Among 13 crystals of space group P4/mmm, one is sought whose density of states near the Fermi level equals 1.809 states/eV per atom within 0.030 states/eV per atom. Each candidate is calculated in turn with r2SCAN+rVV10 in VASP. The atomic positions and cell shapes were optimized in advance with another method, r2SCAN.

The table lists each candidate together with its mean atomic mass, which is already known.

```
candidate   mean atomic mass (u)
TaRuPb2O6                  79.24
CsCu4Se3                   78.00
RbSr3AsSe2                 83.03
ZnAgRe2                   136.42
Sr2RuSnO6                  49.10
InAgRe2                   148.78
Na2TiWO6                   37.37
BaTa2PbO6                  80.24
TiTaRu2                   107.74
Sc2GaAg                    66.88
BaSrTa2O6                  68.28
ZrTiCN                     41.28
PdPt                      150.75
```

In earlier results for crystals of space group P4/mmm, those with a higher mean atomic mass mostly had a higher density of states near the Fermi level. The search relies on this trend when choosing candidates.

The calculation for TiTaRu2, the first candidate, gives 0.860 states/eV per atom. Since the result is below the target, a crystal with a higher mean atomic mass is chosen next. This is PdPt, whose mean atomic mass is 150.75 u, and its result is 1.798 states/eV per atom. That result is within the tolerance, so this is the crystal that was sought.